I want the strain along [100] under uniaxial stress that brings the density of MnFeNi2 (C2/m) to 8.196 g/cm³, within 0.006 g/cm³, and I find it through MACE-MPA-0 calculations in MACE 0.3.16. The available settings are -1, 0, +1 and +2 %. I cannot run the calculation at any other value.

Starting at 0 %, I get 8.280 g/cm³. The value so far is too high. Since stretching a crystal usually lowers its density, I moved to +2 %, which gave 8.192 g/cm³. The search is complete after two runs, as the result falls within the tolerance.